This entry searches 9 crystals of space group P-43m that contain sulfur for one with a band gap of 1.277 eV, within 0.100 eV. Each candidate is calculated in turn with r2SCAN in VASP. The structures used here come from an earlier relaxation with PBEsol. The table below gives the known mean atomic mass for each candidate.

| candidate | mean atomic mass (u) |
|---|---|
| Cd4S3O | 70.23 |
| Cd3HgS4 | 83.26 |
| Cd4TeS3 | 84.18 |
| Hg4SeS3 | 122.19 |
| K7LiS4 | 34.07 |
| Hg4Se3S | 133.92 |
| Cd4Te3S | 108.06 |
| Zn3CdS4 | 54.60 |
| Cs4SnS4 | 86.51 |

For crystals of space group P-43m that contain sulfur, earlier results point to a simple pattern: the mean atomic mass and the band gap tend to move in opposite directions. A higher mean atomic mass mostly means a smaller band gap, and the choice follows from that.

1. The first crystal calculated is Cs4SnS4. Its band gap is 2.907 eV.
2. To bring the value down, a crystal with a higher mean atomic mass is needed. Hg4Se3S, with a mean atomic mass of 133.92 u, gives 0.000 eV.
3. A linear estimate based on the last two results gives a mean atomic mass of about 113.09 u. Since Cd4Te3S is nearest among those left, at 108.06 u, it is calculated next and gives 1.087 eV.

After three runs, the search ends without a match. The results so far and the rule that guided the search point to a mean atomic mass between 86.51 u and 108.06 u, but none of the untried candidates falls in that range. The closest result was that of Cd4Te3S, at 1.087 eV.